Candidates from a set of 10 crystals of space group Pm are calculated in turn, with PBEsol in CP2K 2026.2, until one has a minimum direct gap within 0.08 eV of 0.96 eV.

Values of the volume per atom from earlier calculations are given below for all candidates.

| candidate | volume per atom (Å³) |
|---|---|
| Cd2Pb6Se5S3 | 26.66 |
| Hg2Pb6Se5S3 | 27.88 |
| Zn2Pb6Se5S3 | 27.34 |
| HfGe2N4 | 13.89 |
| Si3Ge3N8 | 11.63 |
| BaSr7Zn4S12 | 23.67 |
| TaVO5 | 12.42 |
| Si2Sn | 25.10 |
| ZnSnO2 | 15.80 |
| ScGa2BP4 | 19.10 |

In earlier results for crystals of space group Pm, the volume per atom and the minimum direct gap mostly move in opposite directions: a larger volume per atom comes with a smaller minimum direct gap. The search uses this.

The first candidate is Hg2Pb6Se5S3. Its minimum direct gap comes out as 0.62 eV.

The value lies below the target. Next comes Si2Sn, which has a smaller volume per atom, namely 25.10 Å³, and gives 0.19 eV.

Si2Sn does not follow the expected trend, since its result lies further from the target. The volume per atom is not the only influence. The search is continued. Since the value is too low, the search moves to a smaller volume per atom. ScGa2BP4, with 19.10 Å³, gives 0.86 eV.

The result falls short of the target. The next candidate should have a smaller volume per atom, and ZnSnO2, at 15.80 Å³, is chosen. It yields 1.02 eV.

This crystal is the one sought, and the search ends.